Question: at which strain along [001] under uniaxial stress does the band gap of NaTaO3 (cubic perovskite) reach 3.440 eV, within 0.005 eV? We answer this with G0W0@PBE calculations in VASP 6.6.1. The geometries come from an earlier relaxation with PBE. Runs can be done at -3, -1.5, 0, +1.5 and +3 % and nowhere else. Any answer has to come from one of these settings.

At 0 %, the first calculation gives 3.411 eV. We are below the target. With one point the direction is unclear, so the next run is at +3 %. It yields 3.302 eV. A linear estimate from the last two points puts the target near -0.8 %. We run -1.5 %, the closest setting. It gives 3.430 eV. The direction was right, but the step was too small. The next run is at -3 %, and it gives 3.442 eV. The result falls within the tolerance. The search is done, with four runs in total.

The table below lists every run described above, in the order it was made.

<table>
<tr><th>strain (%)</th><th>band gap (eV)</th></tr>
<tr><td>0</td><td>3.411</td></tr>
<tr><td>3</td><td>3.302</td></tr>
<tr><td>-1.5</td><td>3.430</td></tr>
<tr><td>-3</td><td>3.442</td></tr>
</table>